Finding the biaxial strain in the (0001) plane that gives MoSe2 (P6_3/mmc) a chosen band gap

Suppose we need the band gap of MoSe2 (P6_3/mmc) to be 0.665 eV, within 0.004 eV. We find the biaxial strain in the (0001) plane that achieves this by calculating with LDA in FLEUR at one setting after another. The structures themselves come from an earlier relaxation with PBE+D3(BJ), not from the method used for the properties. The available settings are -1.6, -0.8, 0, +0.8 and +1.6 %. Any answer therefore has to be one of these values.

We begin at 0 % and obtain 0.689 eV.

The value is above the target. With only one point we cannot yet say in which direction to move, so we try −0.8 % next and get 0.711 eV.

Assuming the result changes linearly through the last two runs, the target lies at about +0.87 %. Using the nearest possible setting, +0.8 %, we obtain 0.668 eV.

That is close enough to the target of 0.665 eV, and no further runs were needed. In total the search took three runs.